# Finding the strain along [100] under uniaxial stress at which Au2PdPt (P2/m) reaches a target transverse strain

Calculations with PET-MAD-S 1.6 in UPET 0.3.1 determine at which strain along [100] under uniaxial stress the transverse strain of Au2PdPt (P2/m) reaches 0.32 % within 0.06 %. Runs exist for -1.5, -0.75, +0.75 and +1.5 % and for no other setting.

A first run at +0.75 % gives -0.29 %. Because a crystal that is stretched in one direction usually shrinks across it, a value that is too low calls for -1.5 %. This gives 0.61 %. From a straight line through the last two results, the target lies at about -0.77 %. We run at -0.75 %, the nearest setting available, and obtain 0.30 %. This lies within tolerance, so the search stops after three runs.

All runs described above are listed below in the order in which they were performed.

```
strain (%)  transverse strain (%)
0.75                        -0.29
-1.5                         0.61
-0.75                        0.30
```